Setting strain along [001] under uniaxial stress to reach a given density in Ta3NbC4 (Pmm2)

At which strain along [001] under uniaxial stress does Ta3NbC4 (Pmm2) have a density of 12.12 g/cm³, within 0.01 g/cm³? To be answered by PBE calculations in GPAW. Runs are available only at 0, +0.5, +1 and +1.5 %.

Start at +0.5 %. Result: 12.19 g/cm³.

Because stretching a crystal usually lowers its density, a value that is too high calls for a step toward +1.5 %. Run at +1.5 %: 12.12 g/cm³.

That meets the tolerance. No further runs needed.